The question addressed is at which biaxial strain in its plane the band gap of In2SeS (single layer) comes to 1.59 eV, within 0.03 eV. It is answered with PBEsol calculations in Quantum ESPRESSO 7.5. Structural relaxation had been carried out separately, with PBE, prior to these calculations. No settings other than -2, -1, 0, +1 and +2 % can be used for runs.

The search is started at +2 %, where 1.18 eV is obtained.

0 % was chosen next and gave 1.50 eV. It was selected because the first run, made at an extreme setting, gave a value that was too low, which leaves only the settings on one side.

A straight-line estimate through the last two points gives about -0.6 %. The nearest available setting is -1 %, and it yields 1.66 eV.

Neither -1 % nor 0 % gives a result within the tolerance, although the target of 1.59 eV lies between them and no setting exists between the two. The best of them is -1 %, at 1.66 eV. A straight line between their results meets 1.59 eV at about -0.6 %.